An electron affinity of 4.211 eV, within 0.004 eV, is targeted for MoSe2 (P6_3/mmc) by varying the number of layers. All runs were made in SIESTA 5.4.2 with LDA. The structures used were not relaxed with the present method but had been relaxed earlier with r2SCAN+rVV10. Apart from 1, 2, 3 and 5 layers, no settings are accessible to the runs.

Starting at 3 layers, the result is 4.255 eV. This is too high, and from one run the direction to go is not known, so a second run is made at 1 layer. It gives 4.199 eV. The target is bracketed by 1 layer and 3 layers. At 2 layers, which lies between them, 4.209 eV is obtained. With this, the tolerance is satisfied and the search was stopped.